Here is the question. Which of these 16 crystals of three elements has a minimum direct gap of 0.83 eV, within 0.10 eV? We calculate the minimum direct gap one candidate at a time, with RPBE in VASP. Before these calculations, the crystal structures had been relaxed. The method for that was PBEsol. Each candidate comes with a known mean atomic mass. The table shows these values.

| candidate | structure | mean atomic mass (u) |
|---|---|---|
| SiGeO4 | P2_1 | 27.45 |
| Ta3NbSe10 | Pm | 101.82 |
| MgSiN2 | I-42d | 20.10 |
| Y2Ge2Te5 | P-3m1 | 106.79 |
| Sc5AlN6 | C2/m | 27.98 |
| Sn4SeS7 | R3m | 64.85 |
| GaBP2 | P3m1 | 35.62 |
| WSiO5 | Pm | 41.70 |
| Ge2SeS | Cm | 64.07 |
| YTaO4 | P2_1/c | 55.64 |
| CuAgBr2 | R3m | 82.81 |
| MgGeO3 | Cmcm | 28.99 |
| TaNbO5 | I4mm | 50.55 |
| K2PtH6 | Fm-3m | 31.04 |
| Ti2Sb2O7 | Fd-3m | 41.02 |
| HfNiSi | half-Heusler | 88.42 |

For crystals of three elements, a higher mean atomic mass mostly goes with a smaller minimum direct gap. That is what earlier results show. So it guides which candidate we pick. The first candidate is HfNiSi. Its minimum direct gap comes out at 1.15 eV. Too high. We move to Ta3NbSe10, whose mean atomic mass is higher at 101.82 u. That gives 0.82 eV. This is close enough to 0.83 eV. So this crystal is the one we wanted.